# Searching crystals that contain germanium for a target Debye temperature

We want to find, among 15 crystals that contain germanium, one with a Debye temperature of 352.6 K, give or take 10.0 K. Candidates are calculated one after another with GFN1-xTB in tblite 0.8.0.

We already have the volumes per atom of all the candidates from earlier work:

\begin{tabular}{lr}
\hline
candidate & volume per atom (Å³) \\
\hline
Si5Ge5Sn2 (P3m1) & 24.531 \\
Si4GePbN8 (I-4) & 11.649 \\
GeC (wurtzite) & 12.431 \\
SiGe2 (P3m1) & 23.468 \\
Si5Ge4PbC2 (Cm) & 19.609 \\
Si5Ge8Sn3 (Cm) & 24.667 \\
SiGe8Sn3 (P31m) & 25.939 \\
Si6GeSn5 (P31m) & 26.309 \\
Ge3C (P-4m2) & 18.279 \\
ZrSi4GeN8 (Pm) & 11.967 \\
Si2Ge3Sn (Imm2) & 24.597 \\
Si4Ge5Sn (I-4m2) & 23.977 \\
Si9Ge5 (Cm) & 22.810 \\
Si10GeSn (Cm) & 22.830 \\
Si5Ge2Sn (Amm2) & 23.525 \\
\hline
\end{tabular}

Earlier results for crystals that contain germanium show that those with a larger volume per atom mostly have a lower Debye temperature, which guides the choice. The search begins with Si10GeSn, giving 449.8 K. This is above the target, so we move to a crystal with a larger volume per atom, namely Si6GeSn5 (26.309 Å³), which gives 265.6 K. The linear estimate from the last two results is a volume per atom of about 24.666 Å³. The closest remaining candidate is Si5Ge8Sn3, at 24.667 Å³, which gives 305.4 K. The value falls short of the target, which points to a smaller volume per atom. The next candidate is SiGe2, with 23.468 Å³, giving 347.4 K. That matches the target of 352.6 K, and the search stops after four runs.